## Identifying a crystal with the required density of states near the Fermi level from among films with (100) faces

The task is to find which of 13 films with (100) faces has a density of states near the Fermi level of 0.339 states/eV per atom, to within 0.020 states/eV per atom. The density of states near the Fermi level is calculated for one candidate at a time with r2SCAN in VASP 6.6.1. For each candidate, the mean nearest-neighbour distance from previous calculations is tabulated below.

| candidate | crystal structure | film | mean nearest-neighbour distance (Å) |
|---|---|---|---|
| RhW(100) | Pmma | 13.2 Å | 2.64 |
| PtIrSiGe(100) | Pmn2_1 | 5.4 Å | 2.39 |
| CuPt(100) | C2/m | 14.6 Å | 2.57 |
| Cu2As(100) | P4/nmm | 5.6 Å | 2.36 |
| NiIrSi2(100) | Pmn2_1 | 3.4 Å | 2.22 |
| NiPdSiGe(100) | Pmn2_1 | 10.0 Å | 2.34 |
| LaOs2Si2(100) | I4/mmm | 4.2 Å | 2.53 |
| TiSi(100) | Cmmm | 9.0 Å | 2.63 |
| Si3GeC2(100) | I-4m2 | 9.7 Å | 1.95 |
| Ti3CN2(100) | C2/m | 13.5 Å | 2.06 |
| NiCu2Ag(100) | I-4m2 | 7.4 Å | 2.51 |
| BaPtSi3(100) | I4mm | 6.6 Å | 2.62 |
| Lu2Pd2Pb(100) | P4/mbm | 7.7 Å | 2.84 |

Among films with (100) faces, a larger mean nearest-neighbour distance has generally gone with a higher density of states near the Fermi level in earlier results, and the search is steered accordingly.

1. The first candidate is Lu2Pd2Pb(100), with a density of states near the Fermi level of 0.551 states/eV per atom.
2. Since the value is too high, the search moves to a smaller mean nearest-neighbour distance and takes BaPtSi3(100) (2.62 Å), which yields 0.488 states/eV per atom.
3. From the last two results, a linear estimate puts the target at a mean nearest-neighbour distance of roughly 2.10 Å. Among those left, Ti3CN2(100) is nearest with 2.06 Å. It yielded 0.341 states/eV per atom.

This crystal fits the target, and the search stops here.